Controlling the volume per atom of Pb3SeS2 (Immm) by pressure

At what pressure does the volume per atom of Pb3SeS2 (Immm) reach 25.09 Å³ within 0.20 Å³? Runs with MACE-MPA-0 in MACE 0.3.16 settle this. Calculations are available only at 0, 2, 4, 6 and 8 GPa, so the answer must be chosen from these settings.

The search begins at 0 GPa with a value of 28.25 Å³. The value so far is too high. Since pressure lowers the volume per atom, the next run uses 4 GPa, which gives 26.32 Å³. A straight line through the last two runs reaches the target near 6.5 GPa. The nearest available setting, 6 GPa, gives 25.59 Å³. A straight line through the two latest results gives about 7.4 GPa for the target. The nearest available setting, 8 GPa, yields 24.95 Å³. The target of 25.09 Å³ is thereby reached within the tolerance, after four runs in total.

The following table summarizes every run in the sequence in which it was carried out.

| pressure (GPa) | volume per atom (Å³) |
|---|---|
| 0 | 28.25 |
| 4 | 26.32 |
| 6 | 25.59 |
| 8 | 24.95 |